The aim is to find the biaxial strain in the (0001) plane that brings the volume per atom of FeRuBi2O6 (R3) to 12.718 Å³, within 0.010 Å³. Each run is a PBE calculation in the unnamed code. For reference, the available settings are -2.4, -1.2, 0, +1.2 and +2.4 %, and no others.

A first run is made at 0 %. The result is 12.830 Å³. It is known that stretching a crystal usually gives it more volume. With the current value too high, the next setting to try is -2.4 %, which yields 12.683 Å³. With the target bracketed by -2.4 % and 0 %, the next setting is -1.2 %. It yields 12.755 Å³. Between -2.4 % and -1.2 %, two adjacent settings, the result passes the target of 12.718 Å³ without landing within the tolerance. The nearer one is -2.4 %, which gives 12.683 Å³. A linear estimate places the target at about -1.8 %.

For reference, the runs above are collected below in the order they were made.

| strain (%) | volume per atom (Å³) |
|---|---|
| 0 | 12.830 |
| -2.4 | 12.683 |
| -1.2 | 12.755 |